## Setting the pressure to reach a target lattice parameter a in FeCoSi4 (R-3m)

At which pressure does the lattice parameter a of FeCoSi4 (R-3m) come to 3.7503 Å, within 0.0040 Å? We answered this with PBEsol calculations in GPAW. Only 0, 5, 10 and 15 GPa are available as settings for the runs.

The run at 0 GPa gives 3.7797 Å.

It is known that pressure usually shortens the lattice parameters. The result so far was too high, so the next setting was 5 GPa. This gave 3.7484 Å.

The target was 3.7503 Å, and this result is within the tolerance. The search ended after two runs.

Interpolated between runs, 3.7503 Å is reached at about 4.70 GPa.